Problem: at which pressure does the volume per atom of SiO2 (P3_121) reach 11.7 Å³, to within 0.1 Å³? This is answered by calculations with PET-OMAD-S in UPET 0.3.1. The available settings are 0, 2, 4 and 8 GPa. Runs cannot be performed anywhere else.

The first run, at 0 GPa, gives 12.9 Å³. The value so far is too high. Since pressure lowers the volume per atom, the next setting to try is 2 GPa, which gives 12.2 Å³. A straight line through the two latest results meets the target near 3.4 GPa, so the next run is at 4 GPa: 11.7 Å³. The result agrees with the target of 11.7 Å³ within the tolerance, so no further runs are needed.